Which biaxial strain in the (0001) plane gives Si2Ge2PbC (P3m1) a volume per atom of 19.19 Å³, to within 0.05 Å³? We find out by calculating with rVV10 in the unnamed plane-wave code. Here the calculations cover -1.6, -0.8, 0, +0.8 and +1.6 % and no other settings.

At 0 %, our first calculation gives 19.63 Å³. Right now we are too high. Here the physics helps: stretching a crystal usually gives it more volume. That points us to -0.8 %, which gives 19.35 Å³. A straight line through the last two runs hits the target at about -1.26 %. The nearest setting we can use is -1.6 %, and it gives 19.18 Å³. We now hit 19.19 Å³ within the tolerance, which finishes the search after three runs.